## Share of Si replaced by Ge and the linear thermal expansion coefficient at 300 K of HfSiS (P4/nmm): locating a target value

Exercise: at which share of Si replaced by Ge does the linear thermal expansion coefficient at 300 K of HfSiS (P4/nmm) reach 7.7 ×10⁻⁶/K, within 0.1 ×10⁻⁶/K? We answer this with calculations using PBEsol in VASP. Calculations are available only at 0, 25, 50, 75 and 100 %.

At 50 %, the first calculation gives 8.3 ×10⁻⁶/K. We are too high, but one run cannot show the way. The next run is at 100 %. It gives 9.0 ×10⁻⁶/K. By a linear estimate, the target is reached at about 7 %. We take 0 %, the nearest setting. The run gives 7.8 ×10⁻⁶/K. That is within the tolerance, and no further run is needed.

For reference, the runs are listed below in the order in which they were made.

| share replaced (%) | linear thermal expansion at 300 K (×10⁻⁶/K) |
|---|---|
| 50 | 8.3 |
| 100 | 9.0 |
| 0 | 7.8 |